Problem: find one of 10 crystals of two elements with a transverse speed of sound of 4.397 km/s, allowing 0.100 km/s. Calculations use SevenNet-0 in SevenNet 0.13.0, one candidate at a time.

Earlier calculations give the following values of mean nearest-neighbour distance for the candidates.

```json
[
  {"candidate": "Co2P", "structure": "antifluorite", "mean nearest-neighbour distance (Å)": 2.239},
  {"candidate": "ReW7", "structure": "C2/m", "mean nearest-neighbour distance (Å)": 2.734},
  {"candidate": "Zn3Al", "structure": "P6_3/mmc", "mean nearest-neighbour distance (Å)": 2.690},
  {"candidate": "NbN", "structure": "WC type", "mean nearest-neighbour distance (Å)": 2.247},
  {"candidate": "ScSb", "structure": "rock salt", "mean nearest-neighbour distance (Å)": 2.957},
  {"candidate": "GeO2", "structure": "rutile", "mean nearest-neighbour distance (Å)": 1.900},
  {"candidate": "Al5Ag2", "structure": "R-3m", "mean nearest-neighbour distance (Å)": 2.805},
  {"candidate": "ZrAs", "structure": "rock salt", "mean nearest-neighbour distance (Å)": 2.740},
  {"candidate": "Ni3Sn", "structure": "Cu3Au type", "mean nearest-neighbour distance (Å)": 2.636},
  {"candidate": "Fe5Ni3", "structure": "C222", "mean nearest-neighbour distance (Å)": 2.490}
]
```

In earlier results for crystals of two elements, crystals with a larger mean nearest-neighbour distance mostly have a lower transverse speed of sound. This rule, which applies to crystals of two elements, directs the search.

We begin with ScSb and obtain 1.562 km/s.

The result is below target, so a smaller mean nearest-neighbour distance is called for. Co2P has 2.239 Å and comes out at 2.796 km/s.

The result falls short of the target. We therefore choose GeO2, whose mean nearest-neighbour distance is smaller (1.900 Å), and obtain 4.399 km/s.

This is the required crystal. The search took three runs.